Search over the biaxial strain in the (001) plane for Al3InAs2P2 (Pm), target mean nearest-neighbour distance 2.432 Å, tolerance 0.001 Å. Method PBE+D3(BJ), program CP2K 2026.2. Only the following settings are open for runs: 0, +0.8, +1.6 and +2.4 %.

First run at 0 %: 2.424 Å. The value is too low. Stretching a crystal usually moves its atoms apart, so the search moves to +0.8 %, which gives 2.432 Å. The target was 2.432 Å, and this result is within tolerance. Done.